### Finding the pressure that gives Hf3C2 (P6_3/mmc) the wanted lattice parameter a

At which pressure does the lattice parameter a of Hf3C2 (P6_3/mmc) reach 3.223 Å, within 0.003 Å? I ran PBEsol calculations in CP2K to find out. The runs are limited to the following settings: 0, 1.5, 3 and 6 GPa.

Run 1 at 0 GPa comes out at 3.252 Å. Pressure usually shortens the lattice parameters. Given that the value is too high, 3 GPa is the sensible next setting, and it gives 3.233 Å.

The last two runs, joined by a straight line, hit the target at roughly 4.6 GPa. 6 GPa is the nearest setting I can use, and it gives 3.216 Å. Neither 3 GPa nor 6 GPa gets within the tolerance, although the target of 3.223 Å lies between their results and the two settings are neighbours. Closest result: 3.216 Å, from 6 GPa. By linear interpolation the target corresponds to about 4.8 GPa.